Task: among 13 crystals that contain zinc, locate one whose band gap lies within 0.100 eV of 1.384 eV. Each candidate gets its own PBE calculation in GPAW 26.7.0. Before these calculations, another method, PBEsol, relaxes the crystal structures. Known beforehand for all candidates, the mean atomic mass is:

| candidate | structure | mean atomic mass (u) |
|---|---|---|
| NbZn2Fe | P4/mmm | 69.88 |
| MgZnTe2 | R3m | 86.22 |
| Zn2Pb2Te2SeS | P3m1 | 113.92 |
| ZnSiO3 | C2/m | 28.29 |
| ZnBi | Pbca | 137.18 |
| NbZn2Ni9 | P4/mmm | 62.66 |
| Zn3HgS4 | P-43m | 65.62 |
| Na3ZnCl5 | I4/mcm | 34.62 |
| Zn2BeHgTe4 | Pmm2 | 106.35 |
| Zn4Be2Te2Se3S | Cm | 66.98 |
| MgZnSi2O6 | R3 | 24.18 |
| Zn3CdTe4 | Pm | 102.37 |
| Zn2TeSe | P3m1 | 84.33 |

For crystals that contain zinc, earlier results link a higher mean atomic mass to a smaller band gap in most cases. That guides which candidate comes next. We start with ZnBi and get 0.000 eV. That is too low, so we move to a crystal with a lower mean atomic mass: Zn3CdTe4, at 102.37 u. It gives 1.119 eV. Linear estimate: a mean atomic mass of about 94.13 u. Nearest remaining candidate: MgZnTe2 (86.22 u). Result: 1.403 eV. That matches 1.384 eV, and the search ends with this crystal after three runs.